The goal is the biaxial strain in the (10-10) plane that brings the volume per atom of HfCo6Ge6 (P6/mmm) to 12.77 Å³, within 0.03 Å³. We calculate with r2SCAN in the unnamed code. For this question, the data set offers runs at -1.6, -0.8, 0, +0.8 and +1.6 % and nowhere else.

At 0 %, the first calculation yields 12.83 Å³.
Because the value is too high and stretching a crystal usually gives it more volume, the search chooses -1.6 % next. That run returns 12.56 Å³.
The target lies between the results at -1.6 % and 0 %, so the next run goes to -0.8 %, between them. It gives 12.69 Å³.
Between -0.8 % and 0 % the result passes the target of 12.77 Å³, but both values stay outside the tolerance and no further setting is available. The best result is 12.83 Å³, at 0 %. A straight line through the two results reaches the target at about -0.34 %.